# The biaxial strain in the (010) plane at which BaBiO3 (C2/m) reaches a target volume per atom

The volume per atom of BaBiO3 (C2/m) is to be brought to 16.707 Å³, within 0.050 Å³, by adjusting the biaxial strain in the (010) plane. Each setting is calculated with MACE-MPA-0 using MACE. Calculations are available only at the following settings: -2.4, -1.2, 0, +1.2 and +2.4 %.

The search begins at -1.2 %, which gives 16.954 Å³.

Because stretching a crystal usually gives it more volume, a value that is too high points the search towards -2.4 %, where the result is 16.718 Å³.

This is within the tolerance, and the search ends after two runs.